For TiSiGe (Fdd2) we are looking for the share of Ti replaced by Zr that gives a lattice parameter b of 8.696 Å, with a tolerance of 0.005 Å. The calculations use r2SCAN in the unnamed plane-wave code. The settings we can run are 0, 8.33, 12.5 and 25 %, and those are the only ones available to us.

Starting at 0 %, we get 8.642 Å.

Since the first run sat at one end of the range and its value was already too low, there is only one direction left to go. So we move to 12.5 %, which gives 8.696 Å. That is within the tolerance, and the search stops after two runs.